# Picking a crystal from crystals that contain selenium by its bulk modulus

Goal: find which of 10 crystals that contain selenium comes to a bulk modulus of 55.63 GPa, within 1.00 GPa. I ran r2SCAN+rVV10 in the unnamed code, one candidate after another.

From earlier calculations I have the volume per atom for every candidate:

```
candidate	structure	volume per atom (Å³)
GeSn2Se2S	P3m1	24.92
PbSeO3	P2_1/m	15.54
CdCoSe2	P-4m2	23.49
Mo4Te3Se4S	P3m1	22.06
TaSe2	CdI2 type	22.13
Ga3InTeSe3	P3m1	27.21
In4TeSe2S	P3m1	30.14
SnSeS	P3m1	24.68
WMoSe2S2	P3m1	19.33
HgSe	zinc blende	29.01
```

The choice follows a trend seen earlier among crystals that contain selenium, where a larger volume per atom mostly goes with a lower bulk modulus. I started with In4TeSe2S, which gives 27.32 GPa. Since the result is below the target, I picked WMoSe2S2, with a smaller volume per atom of 19.33 Å³. Its result is 54.82 GPa. This crystal is the match, and the search is finished after two runs.